Finding the biaxial strain in the (001) plane at which KLaRu2O6 (Amm2) reaches a target mean nearest-neighbour distance

At which biaxial strain in the (001) plane the mean nearest-neighbour distance of KLaRu2O6 (Amm2) comes to 2.1017 Å, within 0.0020 Å, is settled here by calculations with PBEsol in Quantum ESPRESSO. Only the settings 0, +1.5, +3 and +4.5 % were available for the runs.

The first run, at +1.5 %, gives 2.0879 Å. It is known that stretching a crystal usually moves its atoms apart. With the present value too low, the next run therefore uses +3 %, which yields 2.1013 Å. Here the tolerance is met, and the search stops after two runs in total.